**Finding the pressure at which ZnSe (zinc blende) reaches a target lattice parameter a**

Which pressure gives ZnSe (zinc blende) a lattice parameter a of 5.638 Å, to within 0.004 Å? This is determined by calculations with Stillinger-Weber in LAMMPS. The choice of setting is restricted to 0, 1, 2 and 3 GPa.

Run 1, at 3 GPa: 5.586 Å. The result so far is too low, and pressure usually shortens the lattice parameters. This points to 2 GPa. Result: 5.612 Å.

From the last two runs, a linear estimate gives roughly 1.0 GPa. The closest setting that can be used is 1 GPa. It yields 5.639 Å. This is within the tolerance, and the search ends after three runs.